### Search over pressure for a target density in MgAg (CsCl type)

We run the unnamed code with r2SCAN at several values of the pressure until the density of MgAg (CsCl type) lies within 0.1 g/cm³ of 7.1 g/cm³. Runs are possible only at 0, 5, 10 and 15 GPa, and the search therefore stays within this set.

At 0 GPa, the first calculation yields 6.1 g/cm³. So far the value is too low. We know that pressure raises the density. The next run therefore uses 5 GPa and returns 6.5 g/cm³. The value moves toward the target but falls short, so we go further, to 10 GPa, and obtain 6.8 g/cm³. A linear estimate from the last two runs places the target near 15.0 GPa. We run at 15 GPa, the closest setting available, and obtain 7.1 g/cm³. That meets the tolerance, so no further run is needed.